### Finding a target minimum direct gap among crystals that contain titanium

Among 12 crystals that contain titanium, I searched for one with a minimum direct gap within 0.070 eV of 2.104 eV, calculating the candidates one at a time with rev-vdW-DF2 in Quantum ESPRESSO.

Earlier calculations give the mean nearest-neighbour distance of all candidates, as listed below.

| candidate | mean nearest-neighbour distance (Å) |
|---|---|
| PbTiO3 (P4mm) | 2.004 |
| Hf4TiSnS12 (P-1) | 2.513 |
| Hf2TiS6 (C2/m) | 2.483 |
| TiSn3Se5S3 (P3m1) | 2.630 |
| TiPbCl6 (R3) | 2.418 |
| TiPtSe2S2 (Cm) | 2.415 |
| TiGeO4 (P-4m2) | 1.857 |
| NaLaTi2O6 (I-42m) | 2.067 |
| TiAsI (P3m1) | 2.630 |
| Hf3TiS8 (P2/m) | 2.489 |
| TiSn2Se3S3 (P3m1) | 2.603 |
| TiPtS4 (P2/m) | 2.417 |

I relied on a trend seen in earlier results for crystals that contain titanium: where the mean nearest-neighbour distance is larger, the minimum direct gap mostly falls.

A first run for TiSn3Se5S3 gives 0.368 eV. Since the result is too low, the next candidate has a smaller mean nearest-neighbour distance. I chose NaLaTi2O6 (2.067 Å), which gives 2.100 eV. I therefore take this crystal as the answer to the search, after two runs in total.